Worked solution: matching the band gap of MgZnTe2 (P3m1) by choice of biaxial strain in the (0001) plane

I want the biaxial strain in the (0001) plane at which MgZnTe2 (P3m1) has a band gap of 1.46 eV, to within 0.01 eV. To find it, I run PBE+D3(BJ) calculations in Quantum ESPRESSO. Runs are only possible at -1.6, -0.8, 0, +0.8 and +1.6 %.

My first calculation is at -0.8 %, and the result is 1.42 eV. This is too low, and one run does not tell me which way to go, so I try -1.6 %. It gives 1.45 eV. That is close enough to the target of 1.46 eV, and I stop.